**Setting the lattice parameter a of LiCl (rock salt) by pressure**

The aim is the pressure at which the lattice parameter a of LiCl (rock salt) comes to 4.9407 Å, within 0.0100 Å. The runs use revPBE+D3(BJ) in CP2K 2026.2. Calculations are available only at 0, 1.5, 3, 4.5 and 6 GPa.

At 3 GPa, the first run yields 4.8877 Å. So far the result is too low. Because pressure usually shortens the lattice parameters, the search moves to 0 GPa. The result there is 4.9972 Å. A straight line through the two latest results meets the target near 1.5 GPa, so the next run uses 1.5 GPa and gives 4.9383 Å. This matches the target within the tolerance. The search ends here, after three runs.